Using VASP 6.6.1 with PBEsol, runs at several settings were made to find the biaxial strain in the (11-20) plane at which the volume per atom of LiAlO2 (R-3m) is 8.27 Å³, within 0.02 Å³. Only the settings -0.8, 0, +0.8 and +1.6 % were available for the runs.

At 0 %, the first calculation gives 8.05 Å³. It is known that stretching a crystal usually gives it more volume. As the current value was too low, this pointed towards +0.8 %, and that run returned 8.16 Å³. A linear estimate from the last two runs puts the target near +1.60 %, so I chose the nearest available setting, +1.6 %, where the result is 8.27 Å³. This is close enough to the target of 8.27 Å³, so the search ended after three runs.